We ask what biaxial strain in the (110) plane brings the mean nearest-neighbour distance of BaCaTi2O6 (P4/mmm) to 2.102 Å, allowing a deviation of 0.002 Å. The answer is sought through calculations with LDA in VASP. Runs are possible at no settings other than -2.4, -1.2, 0, +1.2 and +2.4 %, so the question can be answered only to within the spacing of this set.

Starting at 0 %, one obtains 2.081 Å.

It is known that stretching a crystal usually moves its atoms apart. With the current value too low, this fixes the side on which the search must continue, and the run with +2.4 % returned 2.101 Å. The result falls within the tolerance of the target, and the search is complete after two runs.